Adjusting the strain along [100] under uniaxial stress to set the density of NbW2Mo2 (Fmmm)

We sought the strain along [100] under uniaxial stress at which NbW2Mo2 (Fmmm) had a density of 13.28 g/cm³, within 0.01 g/cm³, and answered the question with PBE in SIESTA 5.4.2. Calculations could be performed at -1, 0, +1 and +2 %, and at these settings alone.

Starting at 0 %, the calculation gave 13.22 g/cm³.

So far the result had been too low. It is known that stretching a crystal usually lowers its density. The search therefore moved to -1 %, and this gave 13.28 g/cm³.

It fell within the tolerance, so the search stopped at this point.